## The minimum direct gap of MgZnO2 (I-42d) as a function of biaxial strain in the (001) plane: search for the target value

At which biaxial strain in the (001) plane does the minimum direct gap of MgZnO2 (I-42d) come to 2.154 eV, within 0.002 eV? This is answered by LDA calculations carried out in SIESTA 5.4.2. Only -0.75, 0, +0.75 and +1.5 % are supported as settings for new runs.

The first run, at +1.5 %, gives 2.072 eV.

With the end of the range already tried and found too low, the remaining settings all lay on one side. Of these, 0 % was chosen next. It gave 2.155 eV.

This result lies within the tolerance of the target value, so no further runs were made.